For CaO (rock salt), the isotopically pure lattice thermal conductivity at 300 K is to be brought to 16.12 W/(m K), within 0.70 W/(m K), by choosing the biaxial strain in the (001) plane. Calculations with PET-MAD-S 1.6 in UPET 0.3.1 at different settings settle the question. Here the available settings are 0, +1.2, +2.4 and +3.6 %, and results exist for no others.

The search opens with a run at 0 %, which gives 26.99 W/(m K). We started at one end of the available settings, and the value there is too high. Only the settings on the opposite side can help, so the next run uses +2.4 % and yields 16.50 W/(m K). The result agrees with 16.12 W/(m K) to within the tolerance, and no further runs are needed.